The question considered here is which biaxial strain in the (001) plane brings the mean nearest-neighbour distance of Fe3RhN (Pm-3m) to 2.0458 Å, to within 0.0006 Å. It is answered by calculations in VASP 6.6.1 with PBEsol. Runs were possible at -0.5, 0, +0.5 and +1 % only, and the discussion below is confined to these settings.

As a starting point, the calculation at −0.5 % gives 2.0368 Å. At 0 %, the calculation gives 2.0441 Å. This setting was selected because the preceding value was too low and because stretching a crystal usually moves its atoms apart. Since the direction was correct but the step too small, the search proceeds further, to +1 %, where the value is 2.0479 Å. A linear estimate based on the last two runs places the target near +0.45 %. The closest setting that can be used is +0.5 %, and there the result is 2.0459 Å. This is sufficiently close to the target value of 2.0458 Å, and the search ends here.